Using PET-OMAD-S in UPET 0.3.1, we calculate the density of one candidate after another from 10 crystals of space group P-4m2 until one comes within 0.30 g/cm³ of 4.10 g/cm³. The table below gives the mean atomic mass of each candidate, which is known in advance.

```
candidate     mean atomic mass (u)
Hf2SiGeS2                     87.0
Ca6As2Br3Cl3                  52.6
Ca4Te3Se                      77.8
Li3MgAl4                      19.1
Li2Mg2BiAs                    57.7
KLiH2S2                       18.7
Si3Sn                         50.7
Ga3InSb4                     101.4
Si3Pb                         72.9
La2Pd3Pt3                    147.8
```

The choice is guided by earlier results for crystals of space group P-4m2, in which those with a higher mean atomic mass mostly have a higher density as well.

We start with La2Pd3Pt3. Its density is 13.83 g/cm³. That is too high, so the next candidate is a crystal with a lower mean atomic mass: Si3Sn, whose mean atomic mass is 50.7 u. It gives 3.63 g/cm³. The last two results, taken on a straight line, point to a mean atomic mass of about 55.2 u. We therefore take Li2Mg2BiAs, whose mean atomic mass of 57.7 u is nearest, and obtain 4.28 g/cm³. This crystal is therefore the one we were looking for, and no further candidates need checking.